Matching a required minimum direct gap within crystals of space group P-43m

This entry records a search among 10 crystals of space group P-43m for one with a minimum direct gap of 2.6 eV, within 0.1 eV. Candidates are calculated one after another with AM05, using VASP 6.6.1.

Earlier calculations give the following volume per atom for the candidates:

| candidate | volume per atom (Å³) |
|---|---|
| Y3GaN4 | 16.1 |
| Sc3GaN4 | 13.5 |
| ScGa3N4 | 12.1 |
| Al4SbP3 | 22.5 |
| Zr4PdPt3Ge4 | 19.1 |
| Hf4PdPt3Ge4 | 18.7 |
| Mg3ZnTe4 | 32.4 |
| Be4S3O | 12.1 |
| Be4Se3O | 14.0 |
| Ti4PdPt3Ge4 | 17.1 |

For crystals of space group P-43m, previous results suggest that the minimum direct gap is mostly smaller when the volume per atom is larger, and the candidates are chosen with this in mind. The first calculation, for Hf4PdPt3Ge4, gives a minimum direct gap of 0.9 eV. This is too low, so a crystal with a smaller volume per atom is tried next: ScGa3N4, whose volume per atom is 12.1 Å³. It gives 2.6 eV. With this result the crystal sought has been found, and the search ends.